**Finding the biaxial strain in the (0001) plane that gives Si (R-3) a chosen maximum zone-centre phonon frequency without LO shift**

For Si (R-3), we search for the biaxial strain in the (0001) plane that gives a maximum zone-centre phonon frequency without LO shift of 510.4 cm⁻¹ within 2.0 cm⁻¹. The calculations use PBEsol in SIESTA. Calculations are possible at -2, -1, 0, +1 and +2 % and at no intermediate or further settings.

At 0 %, the first run yields 489.2 cm⁻¹. The value is too low. With only one run we cannot tell the direction, so we try +1 % as well and obtain 475.8 cm⁻¹.

The last two runs, joined by a straight line, point to about -1.6 %. At -2 %, the nearest available setting, the result is 510.7 cm⁻¹. The value falls within the tolerance, and the search concludes here.